This search concerns InF3 (ReO3 type) and its volume per atom. The target is 18.09 Å³, with a tolerance of 0.08 Å³. The setting to vary is the biaxial strain in the (001) plane, and the runs use MACE-MPA-0 in MACE 0.3.16. We can run calculations at the following settings only: -3.6, -2.4, -1.2 and 0 %.

The search starts at 0 %. The result is 18.61 Å³. The last value was too high. It is known that stretching a crystal usually gives it more volume. We therefore try −1.2 %. With this setting the result is 18.23 Å³.

The change was in the right direction. It was too small. A run further on, at −2.4 %, gives 17.84 Å³. Between −2.4 % and −1.2 % the result passes the target of 18.09 Å³. Neither of these neighbouring settings lands within the tolerance. There is no further setting between them. The closest is −1.2 %, giving 18.23 Å³. Linear interpolation places the target at about −1.6 %.